Finding the right biaxial strain in the (001) plane for the volume per atom of Cs2AlGaS4 (C2)

To find the biaxial strain in the (001) plane at which Cs2AlGaS4 (C2) has a volume per atom of 32.2 Å³ (within 0.1 Å³), I did a series of PET-OMat-S runs with UPET. I should mention that I'm limited to -2.4, -1.2, 0, +1.2 and +2.4 %, and runs at any other setting aren't possible.

A first calculation at 0 % came out at 32.8 Å³. Because stretching a crystal usually gives it more volume, a value that is too high tells you which side of the range to search. I therefore went to -1.2 % and got 32.2 Å³. That falls within the tolerance, so no further runs were needed.